## Thickness of a film with (100) faces as a route to a target surface energy in MgMnGe (P4/nmm)

The question is at which thickness of a film with (100) faces the surface energy of MgMnGe (P4/nmm) reaches 1.52 J/m², within 0.01 J/m². Calculations with PBEsol in VASP 6.6.1 answer it. Calculations are available only at 3.8, 5.7, 7.7 and 9.6 Å, so the answer must be chosen from these settings.

The search begins at 9.6 Å with a value of 1.54 J/m².
A value above the target at the extreme first setting leaves only the settings on one side. Of these, 7.7 Å comes next and yields 1.52 J/m².
This agrees with the target of 1.52 J/m² within the tolerance, so the search ends after two runs.